Candidates: 16 crystals that contain lead. Target minimum direct gap 0.846 eV ± 0.200 eV. One calculation per candidate, HSE06@PBE, GPAW. Geometry from a prior relaxation with PBEsol.

Mean atomic mass is available for every candidate:

```
candidate          structure  mean atomic mass (u)
ZnPbS2                 P-4m2                 84.17
Pb6Te5Se                P2/m                163.35
SrPbNF                   R3m                 81.96
CdPbSe2                P-4m2                119.39
Pb2SeS                P4/mmm                131.36
Pb3TeSeS                I4mm                143.37
Si5PbC6                   Cm                 34.97
Li4PbSe2I2            P4/mmm                 71.86
PbBr2                 rutile                122.34
Pb7Te2S5                C2/m                133.28
Ba3Nb2PbO9             P-3m1                 63.27
MgPb2SeS2              P-3m1                 96.97
SrZr2PbO6               Amm2                 57.33
RbPbBr3     cubic perovskite                106.48
GePbO2                Cmc2_1                 77.96
PbCO3                   Pnma                 53.44
```

Guide for the search: in earlier results for crystals that contain lead, minimum direct gap mostly falls as mean atomic mass rises, a higher mean atomic mass going with a smaller minimum direct gap.

Began with SrZr2PbO6, which gives 5.082 eV. Above target. The next candidate, Pb6Te5Se, has a higher mean atomic mass of 163.35 u and returns 0.753 eV. This is the crystal sought. Search closed.